Screening crystals that contain mercury by effective hole mass

We search 12 crystals that contain mercury for an effective hole mass of 0.33 mₑ within 0.02 mₑ, calculating each candidate separately with PBEsol in SIESTA 5.4.2.

From earlier calculations, the minimum direct gap of every candidate is known:

\begin{tabular}{lrr}
\hline
candidate & structure & minimum direct gap (eV) \\
\hline
Mg2Cd2HgTe5 & R3m & 0.8 \\
Li4HgP2 & R-3m & 1.4 \\
Mg2Hg3SeS4 & R3m & 0.5 \\
Zn2HgS3 & P3m1 & 0.5 \\
Zn2CdHg2S5 & Imm2 & 0.7 \\
MgCdHgSe3 & P3m1 & 0.4 \\
Mg2HgS3 & P3m1 & 0.9 \\
AlGaHgTe4 & I-4 & 1.2 \\
Mg3Hg2Se5 & I-4m2 & 0.7 \\
Cd4HgS5 & R3m & 0.7 \\
Li4Hg2SiGeO8 & Pm & 2.0 \\
Ag6HgCl8 & Fm-3m & 1.0 \\
\hline
\end{tabular}

Earlier results for crystals that contain mercury show that those with a larger minimum direct gap mostly have a larger effective hole mass. This guides the choice among the candidates.

First, we calculate Ag6HgCl8 and obtain 0.67 mₑ.

Since the value is too high, we move to a smaller minimum direct gap and calculate Mg2Hg3SeS4 (0.5 eV), which yields 0.20 mₑ.

The result falls short of the target. We pick Mg3Hg2Se5, with a larger minimum direct gap of 0.7 eV, and obtain 0.31 mₑ.

The result falls within the tolerance of the target, so this crystal is the one sought, found after three runs.